Finding a crystal with a given minimum direct gap among sheets that contain sulfur

The question here is which of 12 sheets that contain sulfur has a minimum direct gap of 2.17 eV, within 0.06 eV. The minimum direct gap is calculated with PBE+D3(BJ) in VASP 6.6.1, one candidate at a time.

Earlier calculations provide the mean nearest-neighbour distance for all candidates. They are collected here.

```
candidate                  form  mean nearest-neighbour distance (Å)
Mo3Se2S4           single layer                                2.429
MoS2        parallel, S over Mo                                2.400
PtSn2Se5S              2 layers                                2.514
WMo2Se4S2          single layer                                2.472
As2S3              single layer                                2.284
ZrHf3Se7S          single layer                                2.630
GeSn2Se4S2         single layer                                2.582
GaIn5Se4S2             2 layers                                2.550
YInSe2S            single layer                                2.704
TiSn2S6            single layer                                2.504
HfSn2Se5S          single layer                                2.642
GeSnS4                 3 layers                                2.462
```

Among sheets that contain sulfur, a larger mean nearest-neighbour distance has mostly gone with a smaller minimum direct gap in earlier results. We use this to pick the next candidate.

We start with TiSn2S6. Its minimum direct gap is 0.94 eV. The value lies below the target. The next candidate, As2S3, has a smaller mean nearest-neighbour distance of 2.284 Å and yields 2.20 eV. This crystal is the one the search was for. It took two runs to find it.